Among 13 films that contain yttrium, the one with a band gap of 4.29 eV, within 0.20 eV, is sought. Candidates are calculated one after another with PBE, using VASP 6.6.1.

The candidates and their mean nearest-neighbour distances, taken from earlier calculations, are as follows.

| candidate | crystal structure | film | mean nearest-neighbour distance (Å) |
|---|---|---|---|
| GdYSb2(11-20) | R-3m | 4.4 Å | 2.985 |
| LaYSc2In2N6(110) | – | 10 Å, La at the surface | 2.242 |
| YSc2N3(010) | Immm | 4.7 Å | 2.172 |
| YInN2(100) | P4/nmm | 6.9 Å | 2.258 |
| Y2SeO2(11-20) | P-3m1 | 5.8 Å | 2.345 |
| LuYV2O8(100) | I-4m2 | 7.1 Å | 1.801 |
| YAu(110) | CsCl type | 10.2 Å | 2.999 |
| YAlO3(11-20) | R-3c | 5.3 Å | 1.928 |
| Y2ScAlN4(11-20) | R-3m | 4.9 Å | 2.118 |
| Y2Si2O7(110) | – | 11 Å, O at the surface | 1.749 |
| Y2ScNbO7(010) | Cm | 14.4 Å | 1.966 |
| YSb(001) | rock salt | 18.6 Å | 3.070 |
| NaYInAg(110) | – | 8 Å, In at the surface | 3.115 |

Among films that contain yttrium, earlier calculations indicate that those with a larger mean nearest-neighbour distance generally have a smaller band gap, and the selection was made on this basis.

1. Y2ScNbO7(010) is calculated first and gives 3.69 eV.
2. Since the result is too low, LuYV2O8(100) is chosen next for its smaller mean nearest-neighbour distance of 1.801 Å. Its calculated value is 2.99 eV.
3. The calculation for LuYV2O8(100) moved the result away from the target, in contradiction to the rule of thumb. The mean nearest-neighbour distance alone does not decide the outcome, and further candidates are calculated. To raise the result, a candidate with a smaller mean nearest-neighbour distance is selected: Y2Si2O7(110) (1.749 Å), giving 4.21 eV.

The target is met by Y2Si2O7(110), at 4.21 eV, after three runs.